## Finding the biaxial strain in the (001) plane that gives AlGaCu2O4 (Imm2) a chosen density

The task is to find the biaxial strain in the (001) plane at which AlGaCu2O4 (Imm2) has a density of 5.64 g/cm³, to within 0.01 g/cm³. The calculations use r2SCAN in VASP. Only the following settings are available for runs: -1, -0.5, 0, +0.5 and +1 %.

We begin at 0 % and obtain 5.72 g/cm³. At this stage the value is too high. Physics helps with the next step: stretching a crystal usually lowers its density. We therefore choose +0.5 %, which gives 5.68 g/cm³. If the value changes linearly, the target lies at about +1.00 %. So we take +1 %, the nearest setting, and find 5.64 g/cm³. That is within the tolerance, and the search is complete.